Using PBE0 in VASP 6.6.1, we calculate the band gap of one candidate after another from 14 crystals of four elements until one comes within 0.20 eV of 6.84 eV. All structures had first been relaxed with PBEsol, and the calculations were then done on them.

The mean atomic mass of each candidate is known already. The values are these:

| candidate | structure | mean atomic mass (u) |
|---|---|---|
| MgZnCd2Te4 | Cm | 103.11 |
| BaSrTi2O6 | Imm2 | 41.67 |
| ScGaSi2O7 | C2 | 25.71 |
| ScBiSeO2 | I4mm | 72.98 |
| ZrGe2SnO8 | P-1 | 40.27 |
| YSc2AlN4 | P1 | 32.73 |
| Sr2HfTiO6 | I4/m | 49.76 |
| ScAl2InO6 | R3 | 30.97 |
| TaNb3Bi2As2 | Cm | 128.43 |
| AlInAg2Se4 | I-4 | 84.18 |
| Ba2VGaO6 | Fm-3m | 49.13 |
| Al3SbAsP | C222_1 | 51.43 |
| ZnCdSeS | P3m1 | 72.21 |
| Al4SbAs2P | Amm2 | 51.31 |

The choice is guided by earlier results for crystals of four elements, in which those with a higher mean atomic mass mostly have a smaller band gap.

1. First, AlInAg2Se4 is calculated, giving 2.24 eV.
2. Since the value falls short of the target, the next candidate should have a lower mean atomic mass. This is ScGaSi2O7, at 25.71 u, which yields 6.86 eV.

This crystal is therefore the one we were looking for, and no further candidates need checking.